The share of Ta replaced by Nb that brings the lattice parameter c of Ta2O5 (Cmmm) to 3.9079 Å ± 0.0010 Å is sought, using SevenNet-l3i5 in SevenNet 0.13.0. The available settings are limited to 0, 25, 50, 75 and 100 %. No other values can be run.

Run 1 is at 50 %: 3.9010 Å. The value is below target. To find the direction, the next run is at 100 %: 3.9151 Å. A straight-line estimate gives about 74 %. The nearest setting, 75 %, yields 3.9078 Å. With this result inside the tolerance, the search ends. It took three runs.